Candidates are 9 crystals of three elements. Want band gap at 0.49 eV, within 0.10 eV. LDA in ABINIT, one at a time.

Known from earlier runs: the mean nearest-neighbour distance of each candidate. See the table.

```
candidate     structure  mean nearest-neighbour distance (Å)
AlGa2P3            P3m1                                2.336
TaGaPt     half-Heusler                                2.573
Al2SbP              R3m                                2.428
Ta2PbO6           P-31m                                2.028
LiScPd2          P4/mmm                                2.688
Mg3PN             Pm-3m                                2.225
InAlSb2            P3m1                                2.682
Zr2CN              R-3m                                2.292
KHF2             I4/mcm                                1.515
```

Earlier results on crystals of three elements: as the mean nearest-neighbour distance rises, the band gap mostly falls. A larger mean nearest-neighbour distance usually means a smaller band gap. This guides which candidate to try.

First calculation, AlGa2P3: 1.40 eV.

Too high. Next comes Al2SbP, whose mean nearest-neighbour distance is larger at 2.428 Å. Its result is 0.44 eV.

This is the one. We stop here.